Finding the pressure that gives NaAlSi (P4/nmm) the wanted maximum zone-centre phonon frequency without LO shift

The question here is at which pressure the maximum zone-centre phonon frequency without LO shift of NaAlSi (P4/nmm) reaches 436.3 cm⁻¹, within 2.0 cm⁻¹. Calculations with PBEsol in VASP 6.6.1 are used to answer it. Runs are possible at 0, 2, 4 and 6 GPa and at no other setting.

The search begins at 0 GPa. The result is 399.8 cm⁻¹.
The starting setting sat at the edge of what is available, and the value it produced is too low. That leaves only settings on one side. Running 2 GPa next gives 413.0 cm⁻¹.
A straight line through the last two runs reaches the target at about 5.5 GPa. The nearest available setting is 6 GPa, which gives 435.6 cm⁻¹.
With this result inside the tolerance, the search for 436.3 cm⁻¹ is complete after three runs.

The runs discussed so far are summarized below, in the sequence in which they were performed.

| pressure (GPa) | max. phonon at Γ, no LO shift (cm⁻¹) |
|---|---|
| 0 | 399.8 |
| 2 | 413.0 |
| 6 | 435.6 |